The aim is to find which of 16 crystals of space group C2 has a band gap of 3.42 eV, within 0.20 eV. The band gap is calculated for one candidate at a time with PBE in ABINIT. Each candidate is listed below with its known mean atomic mass.

| candidate | mean atomic mass (u) |
|---|---|
| Cd6Te3Se2S | 103.9 |
| TiWBi2O8 | 64.8 |
| Na2BiSbO4 | 55.1 |
| Mg2C2S3O3 | 21.7 |
| TiCoSi3Ge | 43.9 |
| In2B2SbAs2P | 69.2 |
| SiCO4 | 17.3 |
| Li2TaNbO6 | 38.4 |
| Y2TaNbO8 | 48.3 |
| Hf2NbAl3C6 | 50.2 |
| LiGaAs2O7 | 30.8 |
| SnSiO4 | 35.1 |
| TeSe5 | 87.1 |
| LiScAs2O7 | 28.5 |
| In3B5N8 | 31.9 |
| Ti2GeO6 | 29.4 |

Among crystals of space group C2, a higher mean atomic mass has mostly gone together with a smaller band gap in earlier results, and the choice was made accordingly.

The search begins with LiGaAs2O7, which gives 2.52 eV. Too low a value calls for a lower mean atomic mass. The next candidate, SiCO4 with 17.3 u, gives 4.68 eV. A straight line through the last two results puts the target at a mean atomic mass of about 25.2 u. Of the crystals left, LiScAs2O7 comes nearest, at 28.5 u, and gives 3.46 eV. With this result the search is complete: this crystal is the one required.